## A crystal with the wanted ionisation energy among films with (110) faces

I looked for an ionisation energy of 6.130 eV, within 0.100 eV, among 13 films with (110) faces. Each candidate was calculated in turn, using LDA in GPAW. Before these runs, the structures were relaxed with a different method, r2SCAN. Earlier calculations give the band gap for each candidate:

| candidate | crystal structure | film | band gap (eV) |
|---|---|---|---|
| AgGaS2(110) | I-42d | 6.1 Å | 1.9 |
| TiO2(110) | rutile | 13.0 Å | 2.0 |
| Pb2SeS(110) | P4/mmm | 12.0 Å | 1.1 |
| CuI(110) | zinc blende | 19.0 Å | 1.3 |
| PbS(110) | rock salt | 12.5 Å | 1.0 |
| SiO2(110) | rutile | 8.9 Å | 3.6 |
| RbBr(110) | rock salt | 12.4 Å | 3.5 |
| BAs(110) | zinc blende | 6.8 Å | 0.4 |
| SnPbTe2(110) | P4/mmm | 6.4 Å | 0.8 |
| SiGe(110) | zinc blende | 15.9 Å, H-capped | 0.9 |
| Cs2PtH3F3(110) | Fmm2 | 12.4 Å | 2.3 |
| HgTe(110) | zinc blende | 9.2 Å | 0.7 |
| TiCoBi(110) | half-Heusler | 8.4 Å | 0.3 |

Earlier results for films with (110) faces show that those with a larger band gap mostly have a higher ionisation energy. I used that to pick the next candidate.

I started with SiGe(110), which gave 4.403 eV.

That is too low, so I picked a crystal with a larger band gap: TiO2(110), at 2.0 eV. It gave 7.676 eV.

A linear estimate from the last two results points to a band gap near 1.5 eV. The closest remaining candidate is CuI(110) (1.3 eV). The result was 4.899 eV.

Drawing a straight line through the last two points gives a band gap of roughly 1.6 eV. AgGaS2(110), at 1.9 eV, is the nearest one left. It gave 6.178 eV.

That matches 6.130 eV within the tolerance. This is the one. It took four runs.